Tuning the maximum zone-centre phonon frequency without LO shift of C (diamond) by biaxial strain in the (001) plane

To establish the biaxial strain in the (001) plane at which the maximum zone-centre phonon frequency without LO shift of C (diamond) equaled 1333 cm⁻¹ to within 3 cm⁻¹, a series of PBEsol calculations was run in GPAW. Only the settings -1.6, -0.8, 0, +0.8 and +1.6 % were available for the calculations.

The search began at 0 %, which gave 1310 cm⁻¹. The result fell short of the target. Since one run could not indicate the direction, a further run followed at -1.6 %, which gave 1351 cm⁻¹. A linear estimate from the last two runs placed the target near -0.90 %. The run at -0.8 %, the closest available setting, yielded 1331 cm⁻¹. The result was accordingly accepted as matching the target of 1333 cm⁻¹, and the search was stopped.